**Which of the crystals that contain gallium reaches the wanted minimum direct gap?**

Among 14 crystals that contain gallium, we look for a minimum direct gap of 2.91 eV within 0.09 eV, running rVV10 calculations in VASP for one candidate at a time. The following table gives the known mean atomic mass for each candidate.

```
candidate          mean atomic mass (u)
AlGaS2Br2 (Pmm2)                  53.44
Ga2PI (P3m1)                      74.33
GaP (wurtzite)                    50.35
AlGa2N3 (R3)                      34.74
ScZnGaO4 (R3m)                    34.87
AlGaIn2O6 (P-6m2)                 42.23
Ga2B2AsN3 (Pmm2)                  34.75
GaAsP2Se6 (R3)                    68.04
GaN (zinc blende)                 41.87
Ga8Se5S3 (P3m1)                   65.55
Ga2O3 (C2/m)                      37.49
AlGa2B2N5 (Imm2)                  25.81
LuGaIn2O6 (P-6m2)                 57.03
KGaO2 (R-3m)                      35.20
```

The search relies on earlier results for crystals that contain gallium, in which a higher mean atomic mass mostly comes with a smaller minimum direct gap.

Our first calculation, for Ga2PI, yields a minimum direct gap of 0.60 eV. We are below the target and move to a lower mean atomic mass: AlGa2B2N5, at 25.81 u, yields 2.96 eV. This crystal meets the criterion, and the search closes.